In this exercise we search among 9 crystals that contain aluminium for one whose formation energy is -1.28 eV/atom within 0.04 eV/atom. Each candidate is calculated in turn with PBEsol in VASP.

Earlier calculations give the volume per atom of each candidate, as listed in the table below.

```json
[
  {"candidate": "AlGa3SbN3", "structure": "Pmm2", "volume per atom (Å³)": 15.278},
  {"candidate": "ZnAlAsS", "structure": "R3m", "volume per atom (Å³)": 21.110},
  {"candidate": "YAl2Ga4InN8", "structure": "Pm", "volume per atom (Å³)": 12.360},
  {"candidate": "Sr2TaAlO6", "structure": "C2/m", "volume per atom (Å³)": 11.764},
  {"candidate": "YAlN2", "structure": "R3m", "volume per atom (Å³)": 14.051},
  {"candidate": "Al3CuP2Te2", "structure": "P-4m2", "volume per atom (Å³)": 23.477},
  {"candidate": "TiAlCoCu", "structure": "Pmmm", "volume per atom (Å³)": 12.657},
  {"candidate": "HfAlNi2", "structure": "Heusler", "volume per atom (Å³)": 13.606},
  {"candidate": "YAlInN3", "structure": "P3m1", "volume per atom (Å³)": 11.737}
]
```

The search is guided by a trend seen in earlier results for crystals that contain aluminium. In these, the ones with a larger volume per atom mostly have a higher formation energy as well.

The first candidate is Al3CuP2Te2, and its formation energy comes out as -0.40 eV/atom. We are above the target and therefore move to a smaller volume per atom. For ZnAlAsS, at 21.110 Å³, we find -0.62 eV/atom. Joining the last two results by a straight line, we expect the target near a volume per atom of 14.009 Å³. The closest remaining candidate is YAlN2, at 14.051 Å³, which yields -1.28 eV/atom. This is the crystal we were looking for, and it took three runs to find it.